Problem: for PdPtSe2S2 (single layer), which share of Se replaced by Te brings the mean nearest-neighbour distance to 2.337 Å within 0.003 Å? Each trial is a MACE-MPA-0 calculation in MACE 0.3.16. We may compute the crystal at 0, 25, 50, 75 and 100 % and at no other setting.

The first run, at 75 %, gives 2.371 Å.

This is too high, and one run cannot show which way to go, so a second run is made at 25 %. It gives 2.338 Å.

This is within the tolerance, and the search stops here, after two runs.